Runs with PET-MAD-S 1.6+D3(BJ) in UPET 0.3.1 search for the pressure that brings the density of CsPbI3 (cubic perovskite) to 5.18 g/cm³, within 0.04 g/cm³. At 0, 1, 2, 3 and 4 GPa a run is possible, and at no other setting.

The first run, at 0 GPa, gives 4.79 g/cm³. Current value: too low. It is known that pressure raises the density. Accordingly, 2 GPa comes next and gives 5.27 g/cm³. Results at 0 GPa and 2 GPa bracket the target. The next run is at 1 GPa, in between, giving 5.05 g/cm³. The search ends without a match. Between the neighbouring settings 1 GPa and 2 GPa the target of 5.18 g/cm³ is crossed, yet both results miss the tolerance. 2 GPa comes closest, at 5.27 g/cm³. Linear interpolation puts the target near 1.6 GPa.